For In5Sb3P2 (Imm2), we look for the share of In replaced by Ga that brings the lattice parameter b to 20.5987 Å, allowing a deviation of 0.0800 Å, and we do so by running PBEsol calculations in VASP 6.6.1. The calculations, however, can be carried out only at 0, 20, 60, 80 and 100 %, so any answer has to come from among these settings.

The search opens with a run at 0 %, which gives 22.1198 Å. A value that is too high at an end of the range tells us which way to go, since settings exist on one side only. The next step is 20 %, and this run gives 21.9030 Å. That step moved the right way yet fell short, so the next run is at 80 %, further along, and it yields 20.9709 Å. The direction was right and the step too short, so we continue to 100 % and find 20.5949 Å. Since this is within the tolerance of the target, the search ends at this point. By interpolation between the runs, we can place the exact value of 20.5987 Å at roughly 99.8 %.

The table below collects all of the runs just described, listed in the order in which they were carried out.

```
share replaced (%)	b (Å)
0	22.1198
20	21.9030
80	20.9709
100	20.5949
```